The density of crystals of the Cu3Au type and how to select by it

Using PBEsol calculations in VASP, one crystal at a time, we look among 13 crystals of the Cu3Au type for a density of 6.59 g/cm³, within 0.60 g/cm³.

Each candidate is listed below together with its mean atomic mass, which is known beforehand.

| candidate | mean atomic mass (u) |
|---|---|
| ZrRh3 | 100.0 |
| Ti3Au | 85.1 |
| VIr3 | 156.9 |
| ZnAl3 | 36.6 |
| CdAg3 | 109.0 |
| ZrIr3 | 167.0 |
| Ti3Mn | 49.6 |
| EuSn3 | 127.0 |
| YGa3 | 74.5 |
| Ni3Ru | 69.3 |
| CaLa3 | 114.2 |
| ZrCo3 | 67.0 |
| K3Pb | 81.1 |

For crystals of the Cu3Au type, earlier results indicate that mean atomic mass and density mostly rise together: those with a higher mean atomic mass tend to have a higher density. We let this steer the search. Beginning with CdAg3, we find 10.44 g/cm³. We are above the target and therefore move to a lower mean atomic mass. For YGa3, at 74.5 u, we find 6.64 g/cm³. This crystal is therefore the one we were looking for.